# The pressure at which LiAlSn2P4 (I-4) reaches a chosen band gap

The question was at which pressure the band gap of LiAlSn2P4 (I-4) comes to 1.426 eV, within 0.010 eV. I answered it by calculations with PBE in CP2K. Runs are possible only at the following settings: 0, 1.5, 3 and 6 GPa.

The starting point was 0 GPa, where the result was 1.169 eV. 3 GPa was tried next, because the first run, made at the end of the range of settings, gave a value that was too low and left candidates on one side only. It gave 1.312 eV.

The last two runs, joined by a straight line, suggest about 5.4 GPa. At 6 GPa, the nearest setting available, the result was 1.432 eV. With this result the target is met within the tolerance, after three runs.